## Matching a target defect formation energy within gallium vacancies

This entry searches 13 gallium vacancies for one whose defect formation energy is 7.5 eV to within 0.3 eV. Candidates are calculated one after another with PBEsol, using the unnamed code.

The following table gives, for each candidate, the outward shift of the neighbours obtained in earlier calculations.

| candidate | crystal structure | defect | mean outward shift of neighbours (Å) |
|---|---|---|---|
| Ga2In2Sb3As | Cm | Ga vacancy (next to 4 Sb), cell of 31 atoms | -0.41 |
| AlGa2InO6 | Cm | Ga vacancy (site 2 of 2), cell of 29 atoms | 0.17 |
| LaGa3Cu | I4mm | Ga vacancy (5-fold site), cell of 24 atoms | -0.14 |
| GaAs | Cmc2_1 | Ga vacancy, +1% biaxial strain in the (10-10) plane, cell of 31 atoms | -0.27 |
| Sc3Ga2InN6 | Cm | Ga vacancy (site 2 of 2), cell of 23 atoms | 0.14 |
| Ga4CdO7 | C2/c | Ga vacancy (site 2 of 2), cell of 23 atoms | 0.16 |
| Ga4In2Sb3P3 | Pmm2 | Ga vacancy (next to 4 P), cell of 23 atoms | -0.31 |
| ScAl3Ga2N6 | Cm | Ga vacancy (site 1 of 2), cell of 35 atoms | 0.18 |
| LaMgGa | P-62m | Ga vacancy (next to 6 La and 3 Mg), cell of 26 atoms | 0.03 |
| AlGa3O6 | R3 | Ga vacancy (site 3 of 3), cell of 39 atoms | 0.15 |
| GaP | R-3m | Ga vacancy, cell of 27 atoms | -0.03 |
| AlGa | Pm | Ga vacancy (next to 9 Al and 3 Ga), cell of 31 atoms | -0.07 |
| AlGaInP3 | C2 | Ga vacancy (site 1 of 2), cell of 35 atoms | -0.27 |

Within gallium vacancies, previous results suggest that a larger outward shift of the neighbours usually comes with a higher defect formation energy, so the outward shift of the neighbours serves as a guide.

The search opens with the Ga vacancy in GaAs, for which the result is 2.6 eV. That is too low, so a crystal with a larger outward shift of the neighbours is chosen next: the Ga vacancy in LaMgGa, whose outward shift of the neighbours is 0.03 Å. It gives 2.3 eV. The result for the Ga vacancy in LaMgGa moved away from the target, against the rule of thumb, so the outward shift of the neighbours is clearly not all that counts. The search continues nonetheless. Since the result lies below the target, the next candidate should have a larger outward shift of the neighbours. The crystal the Ga vacancy in ScAl3Ga2N6, with 0.18 Å, gives 7.6 eV. The value is close enough to the target of 7.5 eV, so the search ends with this crystal.